Searching among crystals of space group Pmma for a given Young's modulus

One at a time, candidates from 11 crystals of space group Pmma are calculated with PET-OMAD-S in UPET, until one shows a Young's modulus of 221.2 GPa within 10.0 GPa. The following values of volume per atom come from earlier calculations on the candidates.

\begin{tabular}{lr}
\hline
candidate & volume per atom (Å³) \\
\hline
ZrHfV2Re2 & 16.432 \\
VPt & 13.761 \\
ZrHfTa2W2 & 18.773 \\
OsRe & 14.199 \\
PtW & 15.053 \\
HfTiGe2 & 16.979 \\
ZrHfNb2W2 & 18.715 \\
Ti6AlInC2 & 14.496 \\
ZrTiTa2W2 & 17.562 \\
ZrHfV2W2 & 16.917 \\
CaZrIr4 & 16.990 \\
\hline
\end{tabular}

In earlier results for crystals of space group Pmma, volume per atom and Young's modulus have mostly moved in opposite directions, a larger volume per atom going with a lower Young's modulus. This helps decide which candidate to try.

The first candidate is ZrHfV2W2, with a Young's modulus of 121.2 GPa.

To bring the value up, a crystal with a smaller volume per atom is chosen: ZrHfV2Re2, at 16.432 Å³. It gives 125.0 GPa.

The value falls short of the target. Next is Ti6AlInC2, which has a smaller volume per atom (14.496 Å³), and it gives 215.2 GPa.

Since the value is within the tolerance, this crystal is the answer, and no further crystals need to be checked.